Calculations with rev-vdW-DF2, performed in VASP 6.6.1, are used to determine the biaxial strain in the (001) plane at which PbO (P4/nmm) attains a volume per atom of 20.48 Å³, within 0.01 Å³. Runs are restricted to the settings 0, +0.75, +1.5 and +2.25 %.

At +1.5 %, the first run yields 20.59 Å³. At this stage the result was too high. It is known that stretching a crystal usually gives it more volume. Accordingly, the search moved to 0 %, where the calculated value was 20.48 Å³. This result lies within the tolerance, and the search ended.